Which of the 8 films that contain gallium has an ionisation energy of 5.944 eV? A result within 0.080 eV is accepted, and the ionisation energy is obtained for each candidate separately from BLYP calculations in SIESTA. Before the values were computed, the structures were relaxed with PBE. Earlier calculations provide the band gap for every candidate, as given in the following table.

```
candidate        crystal structure                     film  band gap (eV)
Ga5Sb2As2P(100)               Imm2                    6.3 Å           0.45
MgAlGaO4(11-20)                R3m                    6.3 Å           2.50
AlGaIn2N4(010)                  Cm                    8.4 Å           0.93
ScAlGa2O6(100)                   –  12 Å, Sc at the surface           3.36
AlGa2InO6(100)                   –  12 Å, In at the surface           2.32
Ga3SbAs2(100)                I-4m2                    4.2 Å           0.99
AlGaO3(100)                      –  12 Å, Al at the surface           3.00
Ga2InAsP2(100)                Imm2                    6.1 Å           0.60
```

The selection is guided by earlier results for films that contain gallium, in which a larger band gap mostly accompanies a higher ionisation energy.

A first calculation is made for Ga3SbAs2(100), giving 4.516 eV.

The value lies below the target. A candidate with a larger band gap is therefore needed, and MgAlGaO4(11-20), with 2.50 eV, is calculated, giving 5.899 eV.

The crystal sought has thus been found, after two runs.